Question: which of 10 crystals that contain gallium has a density of states near the Fermi level of 0.92 states/eV per atom, within 0.02 states/eV per atom? The density of states near the Fermi level is calculated with optB88-vdW in SIESTA 5.4.2, one candidate at a time. Structures had been relaxed with r2SCAN before these calculations.

Known beforehand is the mean atomic mass of every candidate:

| candidate | structure | mean atomic mass (u) |
|---|---|---|
| Ga5GeSn2 | P3m1 | 82.33 |
| LaGa5Co | P4/mmm | 78.07 |
| Ga3Ge2 | P4/mbm | 70.89 |
| Al2Ga2PN3 | Cm | 33.30 |
| TiMn2Ga5 | I4/mmm | 63.29 |
| LuGa5Co | P4/mmm | 83.22 |
| GaSnH5 | Immm | 27.64 |
| MgGaIn2 | I-4m2 | 80.92 |
| GaHgRe2 | P4/mmm | 160.68 |
| GaAuRe2 | P4/mmm | 159.78 |

The choice uses a trend from earlier results for crystals that contain gallium: where the mean atomic mass is higher, the density of states near the Fermi level is mostly higher.

1. Starting with LaGa5Co, the calculation gives 0.37 states/eV per atom.
2. The result is below the target. A higher mean atomic mass is needed, so GaHgRe2 (160.68 u) comes next and gives 0.93 states/eV per atom.

The search is over: this is the crystal sought. Total: two runs.